### Finding the biaxial strain in the (001) plane that gives C (diamond) the in-plane stress we want

Our goal here is an in-plane stress of -14.041 GPa for C (diamond), within 2.000 GPa. We vary the biaxial strain in the (001) plane and calculate each setting with RPBE in ABINIT 10.8.3. The settings we can actually compute are -1.6, -0.8, +0.8 and +1.6 %, and that is the full list.

The first run, at +1.6 %, gives 16.913 GPa.

Right now we are too high. Here the physics helps: more stretching needs more tensile stress. That points us to -0.8 %, which gives -9.415 GPa.

The value moves toward the target without reaching it. We step further to -1.6 % and get -19.175 GPa.

The results for the neighbouring settings -1.6 % and -0.8 % straddle -14.041 GPa, but neither comes within the tolerance. -0.8 % is the closer of the two and gives -9.415 GPa. Joining the two results with a straight line, we reach -14.041 GPa at about -1.18 %.